The aim is to find, among 10 crystals that contain indium, one with a band gap of 1.8 eV, within 0.1 eV. Candidates are calculated one after another with LDA in SIESTA. Relaxation of the structures was done earlier, using r2SCAN.

The mean atomic mass of every candidate is known beforehand:

| candidate | structure | mean atomic mass (u) |
|---|---|---|
| YIn4N5 | I4/m | 62 |
| In2SbAs | Pmm2 | 107 |
| AlGaIn2N4 | Ama2 | 48 |
| In2Au | antifluorite | 142 |
| Al2In2SbAs2P | Pm | 73 |
| InAlN2 | Pna2_1 | 42 |
| ScInCu2O4 | P-3m1 | 44 |
| Hf2AlInO6 | P4/mmm | 59 |
| GaIn2Te3 | C2/m | 114 |
| AlGa4InN6 | Cm | 42 |

For crystals that contain indium, earlier results show that the band gap is mostly smaller where the mean atomic mass is higher. This helps in choosing which candidate to try.

1. In2Au is calculated first. The result is 0.0 eV.
2. That is too low, so the next candidate has a lower mean atomic mass: Hf2AlInO6, with 59 u. It gives 0.0 eV.
3. Since the value is too low, InAlN2 is chosen next for its lower mean atomic mass, 42 u. It gives 1.8 eV.

That settles it: this is the crystal that was looked for.